PBEsol+DMFT calculations in w2dynamics, one candidate at a time, are used to find which of 8 crystals that contain bromine reaches a band gap of 1.34 eV within 0.10 eV. Before these calculations, each structure was relaxed with r2SCAN. The DMFT results are for the paramagnetic state at 600 K.

Already known for all candidates is the mean atomic mass, shown below.

<table>
<tr><th>candidate</th><th>structure</th><th>mean atomic mass (u)</th></tr>
<tr><td>Ca2Fe2BrClO4</td><td>Cm</td><td>37.1</td></tr>
<tr><td>Ba2Fe2Se2Br2O</td><td>I4/mmm</td><td>80.0</td></tr>
<tr><td>HfTiBr6</td><td>Fm-3m</td><td>88.2</td></tr>
<tr><td>SrNiBr6</td><td>R-3m</td><td>78.2</td></tr>
<tr><td>CaFeBrO2</td><td>C2/m</td><td>41.6</td></tr>
<tr><td>CrBr2</td><td>rutile</td><td>70.6</td></tr>
<tr><td>TiZnBr6</td><td>R-3</td><td>74.1</td></tr>
<tr><td>TiSnBr6</td><td>Fm-3m</td><td>80.8</td></tr>
</table>

Among crystals that contain bromine, a higher mean atomic mass has mostly gone with a smaller band gap in earlier results, and this guides the search.

1. First, Ba2Fe2Se2Br2O is calculated: 1.63 eV.
2. To lower the result, the next candidate has a higher mean atomic mass: TiSnBr6 at 80.8 u, yielding 1.27 eV.

This crystal meets the target of 1.34 eV, ending the search after two runs.